**Identifying a crystal with a prescribed band gap among crystals that contain phosphorus**

The goal was to identify which of 14 crystals that contain phosphorus has a band gap of 1.209 eV to within 0.100 eV. For this purpose, the band gap was calculated with LDA in GPAW, one candidate after another. Prior to these calculations, the crystal structures were relaxed with PBEsol.

For all candidates, the mean atomic mass is available in advance and is summarized below.

```
candidate       structure  mean atomic mass (u)
Al4As3P            P6_3mc                    45
Ca3Ag3AsP2          P-62m                    65
In4As2PN               Cm                    82
Sr3P2               P-3m1                    65
Al2AsP             Pmn2_1                    40
P2S5                 Fdd2                    32
KPTeH2O3               Cm                    31
Al5As2P3             Imm2                    38
TaGaP               P-62m                    94
Sc2AlGa3P5N          P31m                    41
Al2InAs2P           I-4m2                    58
LiCdP        half-Heusler                    50
Ga6AsP5              P3m1                    54
BaNa2MgP2O8         P-3m1                    28
```

Earlier results for crystals that contain phosphorus show that those with a higher mean atomic mass mostly have a smaller band gap, and this trend guided the choice among the candidates.

The initial calculation, for BaNa2MgP2O8, gives 4.917 eV. This is above the target, so we turned to a crystal with a higher mean atomic mass, namely TaGaP (94 u), which gives 0.000 eV. A straight line through the last two results puts the target at a mean atomic mass of about 78 u. Of those left, In4As2PN comes nearest (82 u), and it gives 0.000 eV. The value falls short of the target, and we therefore selected Ca3Ag3AsP2, whose mean atomic mass of 65 u is lower. Its calculation gives 0.000 eV. As the value lies below the target, the search continued with LiCdP, which has a lower mean atomic mass of 50 u and gives 0.624 eV. A straight line through the last two results puts the target at a mean atomic mass of about 36 u. Of the candidates left, Al5As2P3 comes nearest, with 38 u. It gives 1.245 eV. This crystal is therefore the one sought, and the search ended after six runs.